Which of 10 crystals that contain oxygen has an effective electron mass of 1.79 mₑ, to within 0.08 mₑ? We calculate the effective electron mass with PBEsol in Quantum ESPRESSO 7.5, one candidate at a time. Before these calculations, the structures were relaxed with a different method, r2SCAN. The band gap of each candidate is known from earlier calculations and is listed below.

```
candidate   structure  band gap (eV)
SrHfO3         I4/mcm           4.13
CaCO3            R-3c           5.03
KSn2BiO6        Fm-3m           1.20
BaTiSO2        P4/mmm           0.55
CaTiSO2        P4/mmm           0.84
Al3InO6            Pm           1.73
In2SiGeO7          Cm           2.46
ZrO2             C2/m           4.37
ZrHfSiGeO8        I-4           4.29
MgSiSnO5         Amm2           2.43
```

Earlier results for crystals that contain oxygen show that those with a larger band gap mostly have a larger effective electron mass. We use this to guide the choice.

First we calculate MgSiSnO5 and find 0.36 mₑ.

We fall short of the target, so the next candidate is CaCO3, with a larger band gap of 5.03 eV. Its result is 1.77 mₑ.

This crystal meets the requirement, which completes the search.